Among 12 crystals of space group R-3m, one with a mean nearest-neighbour distance of 2.474 Å within 0.030 Å is searched for. Each candidate is calculated in turn with LDA using VASP 6.6.1.

Each candidate is listed below together with its known mean atomic mass.

```
candidate  mean atomic mass (u)
BP                        20.89
CeIr3                    179.19
Zr2HfWF12                 48.30
LaNdH6                    36.15
ZnNi                      62.04
ZrVN2                     42.55
V2CO                      32.47
Cu2ICl                    72.36
NaCd4P3                   70.69
LiAlTe2                   72.28
NbCuN2                    46.12
NaYS2                     44.00
```

The choice is guided by a trend seen in earlier results for crystals of space group R-3m: the mean atomic mass and the mean nearest-neighbour distance mostly rise together. The first candidate is Zr2HfWF12, with a mean nearest-neighbour distance of 2.013 Å. Too low. A higher mean atomic mass is chosen next, that of Cu2ICl (72.36 u), which yields 2.598 Å. From a straight line through the two latest results, a mean atomic mass of about 67.26 u is expected. Of the remaining crystals, NaCd4P3 (70.69 u) is nearest, giving 2.616 Å. The result for NaCd4P3 moved away from the target, against the rule of thumb, so the mean atomic mass is not all that counts. The search is continued. Since the value is too high, ZnNi is calculated next for its lower mean atomic mass of 62.04 u. The result is 2.466 Å. With four runs made in total, this crystal is identified as the one sought.